Goal: a maximum zone-centre phonon frequency without LO shift of 183 cm⁻¹, within 30 cm⁻¹, among 11 crystals of four elements. Method: PET-OMAD-S in UPET, applied to one candidate after another.

The table gives the known mean atomic mass of each candidate:

<table>
<tr><th>candidate</th><th>structure</th><th>mean atomic mass (u)</th></tr>
<tr><td>Ba2Hf2SiCl5</td><td>Immm</td><td>83.7</td></tr>
<tr><td>Sr2H2BrCl</td><td>P4mm</td><td>48.8</td></tr>
<tr><td>GaGeSbTe4</td><td>I-4m2</td><td>110.6</td></tr>
<tr><td>ZrHf2NbN4</td><td>Cmmm</td><td>74.6</td></tr>
<tr><td>LiCuB2C2</td><td>Imm2</td><td>19.4</td></tr>
<tr><td>LaZnGaPt</td><td>R3m</td><td>117.3</td></tr>
<tr><td>Al2InP2N</td><td>I-4m2</td><td>40.8</td></tr>
<tr><td>Zr2Nb3C2N3</td><td>Cm</td><td>52.7</td></tr>
<tr><td>Al3AsPN</td><td>P3m1</td><td>33.5</td></tr>
<tr><td>Al2In2Sb3P</td><td>R3m</td><td>85.0</td></tr>
<tr><td>Sc2AlGaN4</td><td>P2/m</td><td>30.3</td></tr>
</table>

The trend holds within crystals of four elements. Earlier results link a higher mean atomic mass to a lower maximum zone-centre phonon frequency without LO shift in most cases. So the mean atomic mass guides the choice.

We calculate ZrHf2NbN4 first. Its maximum zone-centre phonon frequency without LO shift is 560 cm⁻¹.

We are above the target. We pick a crystal with a higher mean atomic mass. That is LaZnGaPt, with 117.3 u, and it gives 197 cm⁻¹.

This is the crystal we were looking for. Its result matches the target, 183 cm⁻¹.